A target elastic constant C11: choosing among crystals of space group R3m

Which of 12 crystals of space group R3m has an elastic constant C11 of 60 GPa, within 6 GPa? We calculate the elastic constant C11 for one candidate at a time, with MACE-MPA-0 in MACE 0.3.16. From earlier calculations we already know the mean nearest-neighbour distance for each candidate:

```
candidate      mean nearest-neighbour distance (Å)
AlGaHgO4                                     1.984
Al2Ga3Bi2As3                                 2.551
Al8C4S3O                                     1.993
In4SbAsP2                                    2.627
Cd2TeS                                       2.660
Zr3Sn2Pb5O15                                 2.137
CoNiSi2Bi2                                   2.556
Al4Ga3As3P4                                  2.399
KScPBr                                       2.868
Mn2Fe2Co2PdPt                                2.537
RuBiO3                                       2.081
LaLuBiAs                                     3.017
```

Earlier results for crystals of space group R3m show that those with a larger mean nearest-neighbour distance mostly have a lower elastic constant C11. We use this to guide the choice.

Starting with In4SbAsP2, we get an elastic constant C11 of 87 GPa. This lies above the target. A crystal with a larger mean nearest-neighbour distance comes next, namely Cd2TeS (2.660 Å), and the result is 62 GPa. This is the crystal we were looking for.